# Adjustment of the biaxial strain in the (001) plane to reach a chosen longitudinal speed of sound for GeSn (zinc blende)

The aim here is to find the biaxial strain in the (001) plane at which GeSn (zinc blende) has a longitudinal speed of sound of 4.15 km/s, within 0.02 km/s, using PBEsol calculations in Quantum ESPRESSO. Calculations can be carried out only at -3, -1.5, 0, +1.5 and +3 %, so any answer is restricted to these settings.

The search begins with a run at 0 %. The result is 4.10 km/s.

Since the value is too low and one run gives no sense of direction, -3 % is tried next. The result is 4.23 km/s.

Drawing a straight line through the two most recent points suggests about -1.2 %. The closest setting that can be used is -1.5 %, yielding 4.18 km/s.

As the neighbouring settings -1.5 % and 0 % bracket 4.15 km/s but both miss the tolerance, the search closes without a result. The nearest value is 4.18 km/s, obtained at -1.5 %, and a straight line between the two results meets the target at approximately -0.9 %.